## Screening crystals of two elements for a target band gap

Which of 11 crystals of two elements has a band gap of 7.38 eV, to within 0.30 eV? To answer this, the band gap is calculated for one candidate at a time, with HSE06@PBE in GPAW. The crystal structures had been relaxed beforehand with another method, LDA. The mean atomic mass is already known for every candidate and is listed in the table below.

```
candidate           mean atomic mass (u)
ZnO (wurtzite)                      40.7
MgTe (P6_3/mmc)                     76.0
HfO2 (rutile)                       70.2
SiO2 (P6_222)                       20.0
Li3Sb (P6_3/mmc)                    35.6
GeO2 (P4_2/mnm)                     34.9
GaP (R-3m)                          50.3
AlSb (wurtzite)                     74.4
Ta2O5 (Pmm2)                        63.1
SiO2 (P4_32_12)                     20.0
ZnSe (zinc blende)                  72.2
```

Within crystals of two elements, earlier calculations suggest that a higher mean atomic mass usually comes with a smaller band gap. That tendency guides which candidate is tried next.

First, Li3Sb is calculated, giving 0.85 eV. Since the value falls short of the target, the next candidate should have a lower mean atomic mass. This is SiO2 (P6_222), at 20.0 u, which yields 7.62 eV. That matches the target, 7.38 eV, and the search ends here.